This search goes through 11 films that contain carbon to find one with a work function of 4.52 eV within 0.07 eV. The calculations use PBEsol in VASP 6.6.1, one crystal at a time. For each candidate, the mean nearest-neighbour distance is already known from previous calculations. The values are:

```
candidate      crystal structure    film  mean nearest-neighbour distance (Å)
ZrHf2CN2(010)               Imm2   4.5 Å                               2.1906
TiNbCN(110)               P4/mmm   4.3 Å                               2.0760
MoC(110)             zinc blende  11.5 Å                               1.9824
TiTaC2(11-20)               R-3m   4.6 Å                               2.1291
SiC2(11-20)                P-3m1   8.7 Å                               1.6061
Ga2CO(11-20)                P3m1   9.9 Å                               1.9263
Sc2CO(10-10)                R-3m   3.7 Å                               2.0780
Ta3Nb2C5(010)               Immm   8.9 Å                               2.1263
ZrNbC2(11-20)               R-3m   8.0 Å                               2.1652
TaVC2(110)                P4/mmm   4.3 Å                               2.0579
V2WC3(10-10)               P-62c   4.3 Å                               1.9816
```

Since earlier results for films that contain carbon show that a larger mean nearest-neighbour distance mostly goes with a smaller work function, the mean nearest-neighbour distance serves as a guide in this search.

The search begins with ZrHf2CN2(010). Its calculated work function is 2.55 eV. Since the value is too low, the next candidate is Ga2CO(11-20), with a smaller mean nearest-neighbour distance of 1.9263 Å. Its result is 4.97 eV. Following a straight line through the last two results, the target should lie near a mean nearest-neighbour distance of 1.9754 Å. The closest remaining candidate, V2WC3(10-10) at 1.9816 Å, gives 4.29 eV. The search was stopped after three runs. Its rule, together with the values obtained, points to a mean nearest-neighbour distance somewhere between 1.9263 Å and 1.9816 Å, and no untried candidate lies there. The closest result was the one for V2WC3(10-10), which gave 4.29 eV.